### Target band gap for Si7GeC8 (P3m1): scan of strain along [0001] under uniaxial stress

The band gap of Si7GeC8 (P3m1) is to reach 1.95 eV within 0.01 eV. The strain along [0001] under uniaxial stress needed is found by calculations with PBE in ABINIT. The available settings are limited to -2.25, -1.5, -0.75 and 0 %.

The first run, at 0 %, gives 1.86 eV.
With the value from the extreme setting too low, the search moves inward to -0.75 %, which gives 1.90 eV.
A straight line through the last two runs reaches the target at about -1.69 %. The nearest available setting, -1.5 %, gives 1.93 eV.
The last two runs, joined by a straight line, put the target near -2.00 %. At -2.25 %, the closest setting available: 1.95 eV.
That matches 1.95 eV within tolerance, and the search stops here, after four runs.